Calculations with PBE (ABINIT) are used to find the pressure that brings the minimum direct gap of Li4AgBr5 (I4/mmm) to 3.47 eV, within 0.01 eV. Calculations are available only at the following settings: 0, 0.5, 1 and 2 GPa.

The first run, at 0 GPa, gives 3.31 eV. With the first result, obtained at the end of the range, lying below the target, the remaining candidates all lie on one side. 1 GPa follows and yields 3.40 eV.

From a straight line through the last two runs, the target lies at about 1.78 GPa. The run at 2 GPa, the closest available setting, gives 3.47 eV. The target of 3.47 eV is thus reached within tolerance after three runs.

The following table gives each run described above, in the order in which it was made.

| pressure (GPa) | minimum direct gap (eV) |
|---|---|
| 0 | 3.31 |
| 1 | 3.40 |
| 2 | 3.47 |